Calculations with PET-OMAD-S in UPET 0.3.1 serve to find the share of P replaced by C that brings the lattice parameter c of MoP (WC type) to 2.80 Å, to within 0.02 Å. Calculations are available only at 0, 33.3, 66.7 and 100 %, so the answer must be chosen from these settings.

A first calculation at 33.3 % yields 3.07 Å. The value is above the target. As a single point gives no direction, the next run is at 66.7 %, which yields 2.96 Å. A further step in the same direction, to 100 %, gives 2.81 Å, the last one having fallen short of the target. This meets the target of 2.80 Å within the tolerance, and no further runs are needed.